The target is an ionisation energy of 6.491 eV ± 0.020 eV for BN (wurtzite). The thickness of a film with (11-20) faces is varied and each setting is evaluated with PBE in Quantum ESPRESSO 7.5. Calculations are available only at the following settings: 3.8, 6.4, 8.9 and 11.5 Å.

The first setting, 11.5 Å, yields 6.716 eV.

With the first result, obtained at the end of the range, exceeding the target, the remaining candidates all lie on one side. 8.9 Å follows and yields 6.646 eV.

The last step moved toward the target but not far enough. The next run, at 3.8 Å, gives 6.218 eV.

The results at 3.8 Å and 8.9 Å bracket the target. A run at 6.4 Å, between them, yields 6.489 eV.

As this is within tolerance of the target value, no further runs are needed.